## Identification of a crystal of prescribed effective hole mass among crystals that contain calcium

Among 11 crystals that contain calcium, a crystal with an effective hole mass of 1.217 mₑ (tolerance 0.040 mₑ) is sought. Candidates are calculated one after the other with HSE06 using VASP.

Values of the minimum direct gap are available for all candidates from earlier calculations. They are set out in the following table.

```
candidate           structure  minimum direct gap (eV)
Ca6SeS5                 P-62m                     3.90
CaSe                CsCl type                     1.57
Ba2Ca2BiAsS              I4mm                     1.03
Ca2HfO4                I4/mmm                     5.47
CaMg2AsP                 P3m1                     2.81
CaAlAsO                P6_3mc                     3.21
Ca2SnO4                I4/mmm                     5.06
CaSiO3       cubic perovskite                     6.91
Ca2SiSnP4                 I-4                     2.57
Ba2Ca2BiPS               I4mm                     0.97
Ca2SiO4                I4/mmm                     6.96
```

For crystals that contain calcium, a larger effective hole mass has mostly been found together with a larger minimum direct gap in earlier results, and candidates are chosen on this basis.

The search is begun with CaSe, for which 0.318 mₑ is obtained.

As the value lies below the target, Ca2HfO4 is selected, having a larger minimum direct gap of 5.47 eV. It gives 1.329 mₑ.

A straight line through the last two results puts the target at a minimum direct gap of about 5.04 eV. Of the remaining candidates, Ca2SnO4 comes nearest (5.06 eV) and gives 1.261 mₑ.

The value exceeds the target. Next, Ca6SeS5 is chosen for its smaller minimum direct gap (3.90 eV), and 0.485 mₑ is obtained.

On the basis of the results obtained and the rule by which the search was guided, the wanted crystal is expected to have a minimum direct gap between 3.90 eV and 5.06 eV. No untried candidate falls within this range, and the search is therefore closed without a match. The closest result, 1.261 mₑ, was obtained for Ca2SnO4.